The strain normal to the plane of CuO (P4_2/mmc) should come to 1.94 %, within 0.20 %. The question is which biaxial strain in the (001) plane achieves this. Runs with WC in SIESTA 5.4.2 are used to find out. The search is limited to -2.4, -1.2, +1.2 and +2.4 %. Runs cannot be made at any other setting.

The search starts at −1.2 %. The result is 0.91 %. The value so far is too low. It is known that a crystal that is stretched in a plane usually gets thinner across it. The next setting is therefore −2.4 %. It gives 1.86 %. The target is met. The search ends here, after two runs.